We calculate the density of HfGePb2N4 (Cm) with MACE-MPA-0 in MACE 0.3.16 at several values of the strain along [100] under uniaxial stress, and stop when it reaches 8.807 g/cm³ within 0.007 g/cm³. At present the workflow accepts just the settings 0, +1, +2 and +3 %.

At 0 %, the first calculation yields 8.851 g/cm³. The result so far is too high. Since stretching a crystal usually lowers its density, the search moves to +2 %, which gives 8.764 g/cm³. The last two runs define a straight line that meets the target at roughly +1.0 %. We take +1 %, the nearest available setting, and obtain 8.807 g/cm³. That meets the tolerance, and the search for 8.807 g/cm³ ends here.